We screen 9 crystals that contain rubidium for a longitudinal speed of sound of 4.1 km/s, allowing 0.1 km/s, with sequential PET-OMAD-S calculations in UPET.

The following table collects the mean nearest-neighbour distance of each candidate as obtained in earlier calculations.

```
candidate         mean nearest-neighbour distance (Å)
RbKH2 (R-3m)                                   2.8697
Rb3KI4 (Pm-3m)                                 3.6157
RbYS2 (R-3m)                                   2.8758
Rb2MoO4 (spinel)                               2.0833
RbInSe2 (R-3m)                                 2.9350
CsRb2I3 (P-3m1)                                3.7866
Cs2RbCl3 (P-3m1)                               3.4404
RbLi3I4 (Pm-3m)                                3.2389
RbLiS (P4/nmm)                                 2.7768
```

The choice of candidates follows a trend seen in earlier results for crystals that contain rubidium. In these, a larger mean nearest-neighbour distance usually comes with a lower longitudinal speed of sound.

Our first calculation, for RbInSe2, gives 3.4 km/s.

This is too low, so we turn to a crystal with a smaller mean nearest-neighbour distance: RbLiS, with a mean nearest-neighbour distance of 2.7768 Å, gives 4.1 km/s.

With this result inside the tolerance, the search identifies this crystal and concludes after two runs.